At which biaxial strain in the (0001) plane does the mean nearest-neighbour distance of Mg3Sb2 (P-3m1) reach 2.849 Å, within 0.002 Å? This is determined by calculations with PBEsol in the unnamed code. The available settings are limited to -2.25, -1.5, -0.75 and 0 %.

The first run is made at 0 %. Result: 2.874 Å. Result so far: too high. It is known that stretching a crystal usually moves its atoms apart. Accordingly, -0.75 % was run next and gave 2.861 Å. A straight line through the last two runs reaches the target at about -1.44 %. The nearest available setting, -1.5 %, gives 2.848 Å. The value is within the tolerance, and the search was stopped here, after three runs.

A record of all runs, in chronological order, is given below.

| strain (%) | mean nearest-neighbour distance (Å) |
|---|---|
| 0 | 2.874 |
| -0.75 | 2.861 |
| -1.5 | 2.848 |